The question is which of 8 crystals of space group I4/mmm has a density of 13.0 g/cm³, within 0.2 g/cm³. We calculate the density with PBE+D3(BJ) in VASP, one candidate at a time. The candidates and their known mean atomic mass are listed in the table.

| candidate | mean atomic mass (u) |
|---|---|
| Sn | 118.71 |
| TiAl3 | 32.20 |
| Hg | 200.59 |
| SnSe | 98.84 |
| MoSi2 | 50.71 |
| YNi2P2 | 53.65 |
| RbSi2 | 47.21 |
| PCS4 | 28.54 |

Among crystals of space group I4/mmm, a higher mean atomic mass has mostly gone together with a higher density in earlier results. That trend helps decide which candidate to try next.

A first run for Sn yields 7.3 g/cm³.

Since the value is too low, we picked Hg, which has a higher mean atomic mass of 200.59 u. The result is 12.9 g/cm³.

This crystal is the one we were looking for, so the search stops here.